# Searching crystals of space group P1 for a target band gap

Which of the 12 crystals of space group P1 reaches a band gap of 3.8 eV, within 0.1 eV, follows from calculations with PBE in CP2K, run for one candidate at a time.

Each candidate already has a calculated formation energy from earlier work, listed here:

\begin{tabular}{lr}
\hline
candidate & formation energy (eV/atom) \\
\hline
HfSi4PbN8 & -0.63 \\
Li2In2SiGe3O12 & -1.83 \\
Ca4Zr4S7O5 & -2.32 \\
Li2Ga2SiGe3O12 & -1.88 \\
Ru2Os2GeSn3 & 0.31 \\
GeSnTeSe & -0.25 \\
SiO2 & -2.67 \\
Mg2Zn2Si4P3N5 & -0.67 \\
Li2Al2SiGe3O12 & -2.19 \\
GaInSiGeO7 & -1.88 \\
Li2Sc2SiGe3O12 & -2.35 \\
SiGeS3O & -0.84 \\
\hline
\end{tabular}

The search relies on a trend from earlier results for crystals of space group P1: where the formation energy is higher, the band gap is mostly smaller. A calculation for Ca4Zr4S7O5, the first candidate, gives a band gap of 2.0 eV. That is too low, so the next candidate has a lower formation energy: SiO2, with a formation energy of −2.67 eV/atom. It gives 6.2 eV. A straight line through the last two results puts the target at a formation energy of about −2.47 eV/atom. Among the remaining candidates, Li2Sc2SiGe3O12 comes nearest (−2.35 eV/atom) and gives 3.8 eV. The crystal therefore fits the target, which ends the search.